## A hunt through crystals that contain tin for a given mean nearest-neighbour distance

We look among 10 crystals that contain tin for a mean nearest-neighbour distance of 2.14 Å, within 0.03 Å. The mean nearest-neighbour distance is computed for a single candidate at a time, using CHGNet 0.3.0 in the chgnet package. One property is known from the start: the mean atomic mass. The table lists it for every candidate.

```
candidate  structure  mean atomic mass (u)
NiSnPF        P4/mmm                  56.8
NiSnO3           R-3                  45.1
PtSn2       fluorite                 144.2
SnAs       rock salt                  96.8
GeSnO4        Pmn2_1                  42.6
ZrMn6Sn6      P6/mmm                  87.2
SrTi2SnO6     P4/mmm                  39.8
SiSn        wurtzite                  73.4
Hf3SnO8         Cmmm                  65.2
Sr2SnO4       I4/mmm                  51.1
```

The choice follows a trend seen in earlier results for crystals that contain tin. In these crystals, the mean nearest-neighbour distance mostly rises with the mean atomic mass. A higher mean atomic mass usually means a larger mean nearest-neighbour distance.

PtSn2 comes first. It gives 2.82 Å.

Too high. ZrMn6Sn6 has a lower mean atomic mass, namely 87.2 u, so it comes next. It gives 2.74 Å.

The result is above the target. We turn to a crystal with a lower mean atomic mass: SrTi2SnO6, at 39.8 u. Its result is 2.13 Å.

The result is within the tolerance of the target value. This crystal is the answer.